## Locating a target density for TaVSe5 (I4mm) by scanning the pressure

At which pressure does TaVSe5 (I4mm) attain a density of 4.518 g/cm³, within 0.090 g/cm³? PBEsol calculations in VASP address this. Runs are available at 0, 2, 4 and 8 GPa and at no intermediate values.

A first calculation at 0 GPa returns 4.109 g/cm³. Because pressure raises the density, a result that is too low points to 4 GPa as the next setting. This run gives 4.526 g/cm³. Agreement with the target of 4.518 g/cm³ is within the tolerance, which concludes the search after two runs. By interpolation, a value of exactly 4.518 g/cm³ lies at about 3.92 GPa.